Screening films with (001) faces for a target ionisation energy

We have 8 films with (001) faces and want one with an ionisation energy of 6.837 eV, allowing 0.060 eV. Calculations with PBEsol in CP2K are made for one candidate at a time.

Below is the mean nearest-neighbour distance of each candidate, taken from earlier calculations.

| candidate | crystal structure | film | mean nearest-neighbour distance (Å) |
|---|---|---|---|
| Sr3Cd2S5(001) | – | 15 Å, Cd at the surface | 2.797 |
| SnPbF4(001) | – | 8 Å, Sn at the surface | 2.340 |
| Hg2As3I(001) | C2/c | 4.2 Å | 2.594 |
| PbTe(001) | rock salt | 13.1 Å | 3.091 |
| HfO2(001) | I4_1/amd | 7.8 Å | 2.044 |
| Sn3S2O4(001) | – | 8 Å, S at the surface | 2.154 |
| TaAlO4(001) | P2/c | 9.8 Å | 1.867 |
| LiScO2(001) | P4_12_12 | 9.9 Å | 1.929 |

We let earlier results for films with (001) faces guide the choice. In those, a larger mean nearest-neighbour distance mostly came with a lower ionisation energy.

The search opens with SnPbF4(001). Its ionisation energy is 6.457 eV.

We fall short of the target, so the next candidate is Sn3S2O4(001), with a smaller mean nearest-neighbour distance of 2.154 Å. Its result is 6.685 eV.

A straight line through the last two results puts the target at a mean nearest-neighbour distance of about 2.030 Å. Among the crystals left, HfO2(001) comes nearest, with 2.044 Å, and it gives 6.028 eV.

For HfO2(001), the result went the wrong way despite the rule of thumb. Clearly the mean nearest-neighbour distance does not decide everything, and the search goes on. Since we are below the target, we choose a crystal with a smaller mean nearest-neighbour distance. TaAlO4(001), at 1.867 Å, gives 6.809 eV.

We have found it: TaAlO4(001), with 6.809 eV, after four runs.